One candidate at a time, MACE-MPA-0 calculations in MACE 0.3.16 are used to find which of 8 crystals of space group Pmn2_1 that contain carbon reaches a Young's modulus of 85 GPa, to within 6 GPa.

Values of formation energy for the candidates are known from earlier calculations and are given in the following table.

| candidate | formation energy (eV/atom) |
|---|---|
| MnCoSeC | 0.1050 |
| ZrHfCN | −1.3153 |
| GeSn2C | 0.4932 |
| GePb2C | 0.8939 |
| WSiC2 | 0.1601 |
| ZrSiSnC | −0.0052 |
| Si2SnC | 0.3551 |
| Co2SeC | 0.1954 |

For crystals of space group Pmn2_1 that contain carbon, a higher formation energy has mostly been found together with a lower Young's modulus in earlier results. The next candidate was selected on this basis.

Starting with Si2SnC, a Young's modulus of 101 GPa is obtained. To bring the value down, GeSn2C is calculated (formation energy 0.4932 eV/atom, higher): 85 GPa. This crystal is the one sought, and the search ends here.